At which biaxial strain in the (0001) plane does the density of states near the Fermi level of GaFe3 (P6_3/mmc) come to 0.90 states/eV per atom, within 0.01 states/eV per atom? We answered this with PBEsol calculations in GPAW 26.7.0 with local orbitals. Only -1.5, 0, +1.5 and +3 % are available as settings for the runs.

The first run, at 0 %, gives 0.82 states/eV per atom. Too low. The next run, at +1.5 %, shows which way to go: it gives 0.77 states/eV per atom. A straight line through the last two runs reaches the target at about -2.4 %. The nearest available setting is -1.5 %, which gives 0.90 states/eV per atom. The search stops here, since the result matches 0.90 states/eV per atom within the tolerance.